### On the pressure required for a given maximum zone-centre phonon frequency without LO shift of ZnCd2SeS2 (P3m1)

I searched for the pressure that gives ZnCd2SeS2 (P3m1) a maximum zone-centre phonon frequency without LO shift of 336.5 cm⁻¹, accepting a deviation of 2.0 cm⁻¹. All runs used PET-MAD-S 1.6 with UPET 0.3.1. Runs are possible at 0, 1.5, 3, 4.5 and 6 GPa and at no other settings.

At 0 GPa, the calculation gives 304.9 cm⁻¹. Since the starting point was an extreme setting and the result was too low, the search can only move in one direction. The next candidate is 1.5 GPa, and it yields 314.3 cm⁻¹. Drawing a straight line through the two most recent points puts the target near 5.0 GPa, so the next run is at 4.5 GPa, the closest setting available, and it yields 332.4 cm⁻¹. Going further in the same direction, at 6 GPa, the result was 341.1 cm⁻¹. The search ends without a suitable setting. The target of 336.5 cm⁻¹ lies between the results for 4.5 GPa and 6 GPa, which are neighbouring settings, but neither result falls within the tolerance. The closer of the two is 4.5 GPa, with 332.4 cm⁻¹. A linear interpolation between the two results reaches the target at roughly 5.2 GPa.